Calculations with PBEsol in VASP 6.6.1 are used to find the biaxial strain in the (10-10) plane at which AlN (wurtzite) has a density of 3.274 g/cm³. A deviation of up to 0.007 g/cm³ is accepted. Only -1.6, -0.8, 0, +0.8 and +1.6 % are possible as settings for the runs.

A first run at 0 % gives 3.253 g/cm³. So far the result is too low. It is known that stretching a crystal usually lowers its density. This points to -0.8 % as the next setting, which gives 3.289 g/cm³. Both -0.8 % and 0 % fall outside the tolerance, although the target of 3.274 g/cm³ lies between their results. They are neighbours, so no setting remains between them. The nearest result is that of -0.8 %, 3.289 g/cm³. A straight line through the two results meets the target near -0.47 %.